## Solution: choosing the shear strain between [1-100] and [0001] that gives AlSb (wurtzite) its wanted minimum direct gap

Sought is the shear strain between [1-100] and [0001] that brings the minimum direct gap of AlSb (wurtzite) to 2.192 eV, to within 0.007 eV, as calculated with B3LYP in PySCF. All structures come from an earlier relaxation with PBEsol, a different method. The setting must be one of 0, +1.5, +3 and +4.5 %, as no other runs are possible.

To begin, 0 % is tried, giving 2.220 eV. At the outermost setting the value was already too high. The remaining settings therefore all lie on one side, and +1.5 % comes next, giving 2.205 eV. A straight line through the last two runs reaches the target at about +2.8 %. The nearest available setting is +3 %, which gives 2.172 eV. Conclusion: no setting meets the target. +1.5 % and +3 % are neighbours, and the target of 2.192 eV falls between their results without either coming within the tolerance. Closest is +1.5 % at 2.205 eV, and linear interpolation puts the target near +2.1 %.